Which strain along [1-100] under uniaxial stress gives Ba3NaBiO6 (R-3c) a transverse strain of 0.6 %, within 0.1 %? Runs with LDA in VASP settle it. The available settings are -2, -1, +1 and +2 %, and no others can be run.

First run: -1 %, result 0.3 %. So far the result is too low. Because a crystal that is stretched in one direction usually shrinks across it, the search moves to -2 %, which gives 0.6 %. Close enough to the target. Search finished after two runs.